Calculations with G0W0@r2SCAN in VASP are used to find out which biaxial strain in the (100) plane brings the minimum direct gap of TiO2 (Pnma) to 4.253 eV, to within 0.008 eV. A separate method, HSE06, was used to relax the crystal structures before these calculations were made. Only a fixed set of settings is available for the runs, namely -1, 0, +1 and +2 %.

The search starts at −1 %, where the result is 4.292 eV. Since the first result was too high and it came from the setting at the very end of the range, the search had to move in the only direction left. This led to 0 %, which gave 4.249 eV. This is within the tolerance of the target, so the search ends here.